For Lu (hcp), the biaxial strain in the (0001) plane required for a c-axis Drude plasma energy of 4.967 eV within 0.010 eV is located by successive r2SCAN runs in the unnamed plane-wave code. Calculations are available only at the following settings: 0, +1, +2 and +3 %.

At 0 %, the initial calculation yields 5.225 eV. With the first result, obtained at the end of the range, exceeding the target, the remaining candidates all lie on one side. +2 % follows and yields 5.052 eV.

From a straight line through the last two runs, the target lies at about +3.0 %. The run at +3 %, the closest available setting, gives 4.968 eV. As this is within tolerance of the target value, no further runs are needed.